Which of 13 films with (100) faces that contain tellurium has a band gap of 1.06 eV, within 0.06 eV? The band gap is calculated for one candidate at a time with r2SCAN in VASP.

Values of the mean nearest-neighbour distance from earlier calculations are given for each candidate in the table below.

```
candidate	crystal structure	film	mean nearest-neighbour distance (Å)
Sn3TeSe2(100)	Immm	4.4 Å	2.7913
Pb4Te3S(100)	C2/m	7.3 Å	2.9464
MgHg2Te3(100)	I-4m2	6.9 Å	2.7807
SnPbTeS(100)	Pmmn	4.4 Å	2.7247
CdHg4Te5(100)	I-4m2	4.6 Å	2.7652
Pb4TeSeS2(100)	C2/m	21.1 Å	2.8830
CdAg2SiTe4(100)	I-42m	15.7 Å	2.6147
Mg5Te3Se2(100)	C2/m	4.6 Å	2.7055
Sc2GeTe4(100)	I-4m2	5.9 Å	2.7769
Zn5TeS4(100)	I-4m2	7.8 Å	2.3155
TaTe4(100)	P4/mcc	6.6 Å	2.8572
Mg4HgTe5(100)	I-4	15.3 Å	2.7344
Tl2CdGeTe4(100)	I-42m	4.2 Å	2.8833
```

Among films with (100) faces that contain tellurium, a larger mean nearest-neighbour distance has mostly gone with a smaller band gap in earlier results, and the choice is guided by this. The search begins with Mg4HgTe5(100), which gives 0.97 eV. The value lies below the target, so Mg5Te3Se2(100), whose mean nearest-neighbour distance of 2.7055 Å is smaller, is calculated next, giving 2.02 eV. The value lies above the target, so SnPbTeS(100), whose mean nearest-neighbour distance of 2.7247 Å is larger, is calculated next, giving 1.02 eV. With the target of 1.06 eV met within the tolerance, the search ends here, after three runs, with this crystal.